## Selecting from films that contain oxygen by work function

From a set of 15 films that contain oxygen, a crystal with a work function of 4.1 eV, within 0.1 eV, is to be found. For this, LDA calculations in VASP are carried out on one candidate after another.

The table below lists the mean nearest-neighbour distance of each candidate, as obtained in earlier calculations.

| candidate | crystal structure | film | mean nearest-neighbour distance (Å) |
|---|---|---|---|
| Ba2IrO4(001) | – | 13 Å, Ba at the surface | 2.189 |
| CoNi2O3(001) | Immm | 4.5 Å | 1.926 |
| VRuO4(010) | Cmmm | 6.6 Å | 1.822 |
| Li3AlFeCoO6(010) | – | 8 Å, Fe at the surface | 1.885 |
| Bi2TeO2(100) | I4/mmm | 5.9 Å | 2.423 |
| Li2CuO2(010) | Immm | 7.2 Å | 1.873 |
| MgZnO2(010) | Cmmm | 11.6 Å | 1.898 |
| Ti4SO7(110) | – | 13 Å, S at the surface | 1.931 |
| MgCuO2(001) | I4_1/amd | 4.5 Å | 2.000 |
| MoSnO4(100) | Cmmm | 9.9 Å | 1.983 |
| LaRhO3(100) | Pnma | 5.7 Å | 2.044 |
| Ti4SeO7(110) | – | 13 Å, Se at the surface | 1.946 |
| LiInO(110) | P4/mmm | 6.2 Å | 2.077 |
| IrWO4(010) | Cmmm | 6.6 Å | 1.956 |
| VO2(100) | P4_2/mnm | 11.3 Å | 1.827 |

Earlier results show a trend for films that contain oxygen: those with a larger mean nearest-neighbour distance mostly have a smaller work function. Candidates are chosen with this in mind.

The first calculation concerns MoSnO4(100). Its work function comes out at 4.7 eV. As the value is too high, a candidate with a larger mean nearest-neighbour distance is selected, namely LaRhO3(100), with 2.044 Å. Its result is 4.2 eV. The result matches the target of 4.1 eV within the tolerance, so this crystal is the one sought, found after two runs.